From 9 crystals of space group Fm-3m, a crystal is to be identified whose Fermi velocity is 3.4 ×10⁵ m/s, within 0.2 ×10⁵ m/s. The Fermi velocity is obtained one candidate at a time from PBEsol calculations in GPAW.

The mean nearest-neighbour distance of each candidate is known from earlier calculations and is listed below.

```
candidate  mean nearest-neighbour distance (Å)
In3Ge                                   3.1319
AlNi3                                   2.4264
NbW3                                    2.7515
V3W                                     2.6101
GaOs3                                   2.6349
Cs3Rb                                   5.0872
TaFe3                                   2.5275
AlOs3                                   2.6270
Li3Pb                                   2.8722
```

Earlier results for crystals of space group Fm-3m show that those with a larger mean nearest-neighbour distance mostly have a higher Fermi velocity. This guides the choice of candidates.

The search begins with NbW3. Its Fermi velocity is calculated to be 7.8 ×10⁵ m/s.

As the value exceeds the target, the next candidate should have a smaller mean nearest-neighbour distance. This is AlNi3, at 2.4264 Å, which gives 3.1 ×10⁵ m/s.

The last two results, joined by a straight line, point to a mean nearest-neighbour distance of about 2.4472 Å. The nearest candidate left is TaFe3 (2.5275 Å), which gives 3.3 ×10⁵ m/s.

This crystal therefore satisfies the condition, and the search ends after three runs.